### Finding a wanted minimum direct gap among crystals that contain zirconium

We search 9 crystals that contain zirconium for one with a minimum direct gap of 3.41 eV to within 0.10 eV, running r2SCAN0 calculations in VASP one candidate at a time. All calculations start from structures relaxed earlier with PBEsol.

We already have the mean atomic mass for all candidates, as listed below.

| candidate | mean atomic mass (u) |
|---|---|
| ZrO2 (P4_2/nmc) | 41.1 |
| Zr2HfTiO8 (C2/m) | 44.7 |
| SrZr2SnO6 (P4/mmm) | 48.5 |
| Ba2ZrTiO6 (Fm-3m) | 51.0 |
| ZrCoSb (half-Heusler) | 90.6 |
| La2ZrZnO6 (R-3) | 53.0 |
| Ba2ZrSnO6 (Fm-3m) | 58.1 |
| ZrCoBi (half-Heusler) | 119.7 |
| Zr2GeO6 (C2) | 39.0 |

We let earlier results for crystals that contain zirconium guide the choice. In those, the ones with a higher mean atomic mass mostly have a smaller minimum direct gap.

For Ba2ZrSnO6, the first candidate, we obtain 7.27 eV.

We need to come down, so we try a higher mean atomic mass: ZrCoBi at 119.7 u, which gives 3.34 eV.

With this result within the tolerance, we have found our crystal after two runs in total.